Which of 9 crystals of three elements has a transverse speed of sound of 1.762 km/s, within 0.090 km/s? I calculate the transverse speed of sound one candidate at a time with r2SCAN in the unnamed code. Known mean nearest-neighbour distances from earlier calculations, one per candidate:

| candidate | structure | mean nearest-neighbour distance (Å) |
|---|---|---|
| Mn2SiGe | P2_1 | 2.371 |
| Ge2SeS | P4/mmm | 2.758 |
| K4CdAs2 | R-3m | 2.994 |
| ZnSiP2 | I-42d | 2.282 |
| ThAl8Pd4 | I4/mmm | 2.666 |
| Rb2WCl6 | Fm-3m | 2.631 |
| AlGa2P3 | I-4m2 | 2.364 |
| ScPtSb | half-Heusler | 2.751 |
| Ba2SrF6 | P-3m1 | 2.579 |

Earlier results for crystals of three elements show that those with a larger mean nearest-neighbour distance mostly have a lower transverse speed of sound. I use this to guide the choice.

Starting with Ba2SrF6, I obtain 2.401 km/s. Above the target, so the next candidate should have a larger mean nearest-neighbour distance. ScPtSb, at 2.751 Å, gives 2.537 km/s. The result of ScPtSb moved away from the target, against the rule of thumb, so the mean nearest-neighbour distance is not all that counts. With the result too high, I selected K4CdAs2, which has a larger mean nearest-neighbour distance of 2.994 Å. It yielded 1.744 km/s. The result is close enough to 1.762 km/s. I take this crystal as the answer.